We sought the biaxial strain in the (001) plane at which the minimum direct gap of Ga2AsP (P-4m2) reaches 0.768 eV, within 0.020 eV, using PBEsol calculations in VASP. Only the settings -2, -1, 0, +1 and +2 % are accessible in the present set of runs.

We started at -2 %, which gives 1.133 eV. -1 % was tried next, because the first run, made at the end of the range of settings, gave a value that was too high and left candidates on one side only. It gave 1.091 eV. Because the previous step did not go far enough, the next run was at 0 %. It gives 1.046 eV.

Moving further in the same direction, to +1 %, yields 0.925 eV. Linear estimation from the last two results places the target near +2.3 %, so we ran +2 %, which yields 0.775 eV. Since this result is within the tolerance, no further runs were needed. In total, the search took five runs.